Our target is a maximum zone-centre phonon frequency without LO shift of 208.40 cm⁻¹ for NiPtW2 (Pmmm), with a tolerance of 0.70 cm⁻¹. The quantity to vary is the biaxial strain in the (001) plane. Calculations are done with EAM in LAMMPS. Runs are possible only at the settings 0, +0.5, +1 and +1.5 %.

Step 1: run at 0 %. The value is 213.30 cm⁻¹.
The first setting lies at the end of the range. Its value is too high. So the search continues on the one side that is left, with +0.5 %. This gives 208.45 cm⁻¹.
The tolerance is met. The search took two runs.